The aim is to find the strain along [0001] under uniaxial stress at which TiMoC2 (R-3m) has a volume per atom of 10.30 Å³, to within 0.01 Å³. I use PBE in VASP. The settings I can compute are limited to -1.2, 0, +1.2 and +2.4 %.

I start at 0 % and obtain 10.23 Å³.

The value so far is too low. Since stretching a crystal usually gives it more volume, I moved to +2.4 %, which gives 10.36 Å³.

A straight line through the last two runs reaches the target at about +1.3 %. The nearest available setting is +1.2 %, which gives 10.29 Å³.

This meets the target within the tolerance, which ends the search after three runs.